I tried to determine the pressure at which ZrHfPb2O6 (P4/mmm) reaches a lattice parameter a of 5.8153 Å, allowing a deviation of 0.0060 Å. All runs were done with PBE in CP2K. The settings available to me were 0, 3, 6 and 9 GPa, and no others.

At 0 GPa, where I began, the value came out as 5.8989 Å. The value so far was too high. Since pressure usually shortens the lattice parameters, I moved to 3 GPa, which gave 5.8637 Å.

From a linear estimate based on the last two runs, the target should be at about 7.1 GPa. I ran the closest available setting, 6 GPa, and got 5.8311 Å. That step was in the right direction, though not large enough, so I kept going to 9 GPa. There I got 5.8008 Å. My search ended without a suitable setting. The target of 5.8153 Å falls between the results of 6 GPa and 9 GPa, and since these are neighbours, there is nothing in between to try. The closest result is 5.8008 Å, for 9 GPa. Interpolating linearly, I would expect the target at about 7.6 GPa.